To answer at which biaxial strain in the (11-20) plane the density of AlCu7 (R-3m) reaches 8.42 g/cm³ within 0.01 g/cm³, runs with PET-MAD-S 1.6 in UPET 0.3.1 are carried out. Within this work, runs are possible at -2.4, -1.6, -0.8 and 0 % and at no other settings.

With 0 % as the first setting, the result is 8.20 g/cm³.
It is known that stretching a crystal usually lowers its density. With the present value too low, the next run therefore uses -1.6 %, which yields 8.35 g/cm³.
Linear estimation from the last two runs gives about -2.35 %. Of the available settings, -2.4 % lies nearest, and it yields 8.42 g/cm³.
With this value inside the tolerance, the search is complete after three runs.